**Finding the share of O replaced by S that gives NaO (P-62m) a chosen lattice parameter a**

We want the lattice parameter a of NaO (P-62m) to come to 7.3985 Å, within 0.0600 Å, and ask which share of O replaced by S achieves this. The answer comes from PBEsol calculations in VASP 6.6.1. We can carry out runs at 0, 16.7, 66.7, 83.3 and 100 % and at no other settings.

The first run, at 0 %, gives 6.2010 Å. Starting at an end of the range gave a value that was too low. That leaves a single direction to search in, and the next choice is 16.7 %. It yields 6.4974 Å. By a straight-line estimate from the two latest runs, we need about 67 %. The closest setting is 66.7 %, which gives 7.2732 Å.

Since we are closer but not yet there, the next run goes further, to 83.3 %. It gives 7.4293 Å. This meets the tolerance, and no further runs are needed. An exact value of 7.3985 Å would lie, by interpolation, at about 80.0 %.

All of these runs are gathered in the table that follows, listed in the order in which they were done.

```
share replaced (%)   a (Å)
0                   6.2010
16.7                6.4974
66.7                7.2732
83.3                7.4293
```